**Finding the pressure that gives TaVO5 (P2/m) a target minimum direct gap**

For TaVO5 (P2/m), the minimum direct gap should come to 2.088 eV, within 0.005 eV. Calculations with GLLB-SC in GPAW 26.7.0 determine the pressure needed. The structures used here had first been relaxed with r2SCAN. Calculations are available only at the following settings: 0, 2.5, 5 and 10 GPa.

At 10 GPa, the result is 1.973 eV. The opening run took the outermost setting and fell short of the target. This leaves a single direction open. Moving to 2.5 GPa gives 2.090 eV. The result is close enough to the target of 2.088 eV, and the search stops here. An interpolation between the runs gives about 2.63 GPa for exactly 2.088 eV.